**Finding the biaxial strain in the (001) plane that gives TiO2 (Pbcn) a chosen volume per atom**

We want to find the biaxial strain in the (001) plane at which TiO2 (Pbcn) has a volume per atom of 9.976 Å³, give or take 0.009 Å³. To get there we run PBEsol calculations in Quantum ESPRESSO. The list of possible settings is short: -1.5, -1, -0.5 and 0 %. Nothing outside that list can be run.

The first run is at 0 %, and it gives 10.153 Å³.

The value so far is too high. We know that stretching a crystal usually gives it more volume, so the next setting should be on the side this points to. That is -1 %, and it gives 10.037 Å³.

Putting a straight line through the last two results puts the target at roughly -1.53 %. The closest setting is -1.5 %, and there we get 9.980 Å³.

That is within the tolerance of the target, so the search ends here.